Our goal was a mean nearest-neighbour distance of 2.155 Å, within 0.001 Å, for MoN (P6_3/mmc). The question was which strain along [0001] under uniaxial stress gave this, and we found out by calculation with PBEsol in VASP. We could only run calculations at -0.8, 0, +0.8 and +1.6 %, so we limited the search to these settings.

The first run, at -0.8 %, gave 2.143 Å.

We were too low at this stage. Since stretching a crystal usually moves its atoms apart, we moved to +0.8 %, on the side that should correct this. That run gave 2.151 Å.

A linear estimate from the last two runs put the target near +1.60 %. We used +1.6 %, the closest setting we could take, and obtained 2.155 Å.

That was close enough, and the search ended here.

Here are all of the runs from this walkthrough, listed in the order they were made.

| strain (%) | mean nearest-neighbour distance (Å) |
|---|---|
| -0.8 | 2.143 |
| 0.8 | 2.151 |
| 1.6 | 2.155 |